## Nb2CO2 (single layer): adjusting biaxial strain in its plane to reach a set mean nearest-neighbour distance

Goal: a mean nearest-neighbour distance of 2.0818 Å (within 0.0020 Å) for Nb2CO2 (single layer), reached by changing the biaxial strain in its plane. Calculations were done with PBEsol in GPAW. Only the settings -2, -1, 0, +1 and +2 % were available for the runs.

The search began at 0 %. The result was 2.0990 Å. Because stretching a crystal usually moves its atoms apart and the last result was too high, the next setting followed directly: -1 %. Its run gave 2.0909 Å. A straight line through the last two runs reached the target at about -2.1 %. The nearest available setting was -2 %, which gave 2.0831 Å. With that, the target was met and the search was closed.